Of 8 crystals of space group P-3m1, the aim was to identify one with a minimum direct gap of 4.0 eV, to within 0.1 eV. The minimum direct gap was obtained with PBE+D3 in SIESTA 5.4.2, candidate by candidate. Values of the mean nearest-neighbour distance for all candidates came from earlier calculations and are shown below.

| candidate | mean nearest-neighbour distance (Å) |
|---|---|
| Lu2O3 | 2.23 |
| MgH2O2 | 1.21 |
| Mg2SiO4 | 1.79 |
| BaAg2S2 | 2.76 |
| BaMg2Sb2 | 3.03 |
| Li2SnN2 | 2.12 |
| CaCd2As2 | 2.77 |
| CaZn2P2 | 2.53 |

For crystals of space group P-3m1, a larger mean nearest-neighbour distance had mostly coincided with a smaller minimum direct gap in earlier results, so candidates were selected with this in mind. The search began with BaAg2S2, which gave 1.1 eV. This was too low, so a crystal with a smaller mean nearest-neighbour distance was tried next: Mg2SiO4, with a mean nearest-neighbour distance of 1.79 Å. It gave 4.6 eV. The last two results, joined by a straight line, pointed to a mean nearest-neighbour distance of about 1.96 Å. The nearest remaining candidate, Li2SnN2 with 2.12 Å, gave 1.9 eV. The closest value obtained was 4.6 eV, for Mg2SiO4. The results up to that point, read together with the rule used to choose candidates, indicated that the wanted crystal would have a mean nearest-neighbour distance between 1.79 Å and 2.12 Å. Because no remaining candidate had a mean nearest-neighbour distance within that range, the search was concluded after three runs without a match.